# A search among crystals of space group Immm for a given minimum direct gap

The task is to find, among 10 crystals of space group Immm, one with a minimum direct gap of 3.32 eV ± 0.20 eV. Candidates are calculated one by one with PBE0@PBE in GPAW 26.7.0. The structures were not relaxed with the method used here. They were relaxed with PBEsol first.

The mean atomic mass of each candidate is listed below. These values are already known.

| candidate | mean atomic mass (u) |
|---|---|
| AlGa2N3 | 35 |
| Na4AgCl5 | 38 |
| Zr2GeO6 | 39 |
| Ca2MgF6 | 24 |
| Ca2ZnF6 | 29 |
| Ca2BeF6 | 23 |
| SiGe3O8 | 31 |
| Mg3Zn2O5 | 28 |
| Li2PdO2 | 30 |
| YIn2N3 | 60 |

The candidates are crystals of space group Immm. In earlier results for such crystals, a higher mean atomic mass mostly went with a smaller minimum direct gap. This rule guides the search.

1. First comes Mg3Zn2O5, with a minimum direct gap of 5.01 eV.
2. That is too high. The next candidate has a higher mean atomic mass. It is AlGa2N3, at 35 u, and it gives 3.37 eV.

This is the crystal sought. The search took two runs.